## The share of Bi replaced by Sb required for a target mean nearest-neighbour distance of GaBi (P4/nmm)

The mean nearest-neighbour distance of GaBi (P4/nmm) should reach 2.895 Å, within 0.005 Å. The share of Bi replaced by Sb needed for this is found from PBE calculations in VASP 6.6.1. Calculations are available only at the following settings: 0, 25, 50, 75 and 100 %.

A first run is made at 50 %. It gives 2.886 Å.

Since the value is too low and its trend unknown, a second run is made at 100 %. It yields 2.839 Å.

Since the last step went in the wrong direction, the search turns to 25 %, which gives 2.909 Å.

Neither 25 % nor 50 % gives a result within the tolerance, although the target of 2.895 Å lies between their results and no setting exists between them. The closer of the two is 50 %, with 2.886 Å. Linear interpolation puts the target near 40 %.